This example shows how to search 14 films with (11-20) faces for an ionisation energy of 5.958 eV, to within 0.040 eV, by calculating the ionisation energy of one candidate at a time with PBEsol+D3(BJ) in GPAW 26.7.0. Note for beginners: the structures were not relaxed with the same method. That step was done beforehand with r2SCAN. Before we begin, it helps to look at the band gap of each candidate, known from earlier calculations.

```
candidate,crystal structure,film,band gap (eV)
AlBN2(11-20),P3m1,5.7 Å,2.4
MgHg2Te2S(11-20),P3m1,4.5 Å,1.8
Ga2AsP(11-20),R3m,5.9 Å,0.3
AlInSbP(11-20),R3m,4.3 Å,1.7
ZnBeCdSe3(11-20),P3m1,5.9 Å,2.0
CdSe(11-20),wurtzite,6.4 Å,1.8
MgHg2S3(11-20),P3m1,4.1 Å,1.9
Al2SbAs(11-20),R3m,10.5 Å,0.5
InAs(11-20),wurtzite,10.7 Å,0.8
Al2InP3(11-20),P3m1,6.0 Å,0.6
InBP2(11-20),R3m,5.4 Å,0.2
Zn3SeS2(11-20),P3m1,5.8 Å,2.3
Ga2AsN(11-20),P3m1,7.1 Å,0.6
Cs3BrCl2(11-20),P-3m1,9.9 Å,3.9
```

A helpful pattern from earlier results on films with (11-20) faces is that a larger band gap usually comes with a higher ionisation energy. We follow it when choosing.

The first candidate is Ga2AsP(11-20). Its ionisation energy comes out as 5.220 eV. The result is below the target, so the next candidate should have a larger band gap. We choose MgHg2S3(11-20), with 1.9 eV, and get 5.971 eV. We have found it: MgHg2S3(11-20) gives 5.971 eV after two runs.